Problem: at which biaxial strain in the (001) plane does the maximum zone-centre phonon frequency without LO shift of Ta3NbC4 (Pm-3m) reach 623.47 cm⁻¹, within 2.00 cm⁻¹? We answer this with calculations using PBE in the unnamed code. The calculations are limited to the settings 0, +0.8, +1.6 and +2.4 %.

The first run is at 0 %. It gives 598.40 cm⁻¹. A first result below the target at the outermost setting leaves only one direction open. The search therefore turns to +1.6 % and finds 624.60 cm⁻¹. The result agrees with the target 623.47 cm⁻¹ within the tolerance. We stop after two runs.